Which of 11 crystals that contain magnesium has an effective electron mass of 0.329 mₑ, within 0.009 mₑ? The effective electron mass is calculated with LDA in SIESTA, one candidate at a time. Before these calculations, all structures had been relaxed with PBEsol.

From earlier calculations, the band gap of every candidate is already known.

<table>
<tr><th>candidate</th><th>band gap (eV)</th></tr>
<tr><td>Mg4CdO5 (I-4m2)</td><td>1.84</td></tr>
<tr><td>Ca2MgAs2H4O10 (P-1)</td><td>3.80</td></tr>
<tr><td>Mg5SnO6 (Cm)</td><td>1.77</td></tr>
<tr><td>MgZnIn4O8 (F-43m)</td><td>1.56</td></tr>
<tr><td>Ca2MgSb2H4O10 (P-1)</td><td>2.68</td></tr>
<tr><td>Mg2SiSnO6 (Cc)</td><td>2.42</td></tr>
<tr><td>Mg6Zn2Te7Se (Imm2)</td><td>0.42</td></tr>
<tr><td>MgZnSi2O6 (Cm)</td><td>3.34</td></tr>
<tr><td>Mg5ZnO6 (Cm)</td><td>2.71</td></tr>
<tr><td>MgZn2O3 (P3m1)</td><td>1.35</td></tr>
<tr><td>CaMgS2 (Imma)</td><td>2.13</td></tr>
</table>

Among crystals that contain magnesium, a larger band gap mostly goes with a larger effective electron mass, according to earlier results. The choice of candidate follows this.

The search starts with MgZn2O3, which gives 0.237 mₑ. Since the value is too low, CaMgS2 follows, with its larger band gap of 2.13 eV. The result is 0.259 mₑ. Too low, so the search moves to a larger band gap. Mg5ZnO6, at 2.71 eV, gives 0.323 mₑ. It is therefore the crystal that was sought, and no further candidates need checking.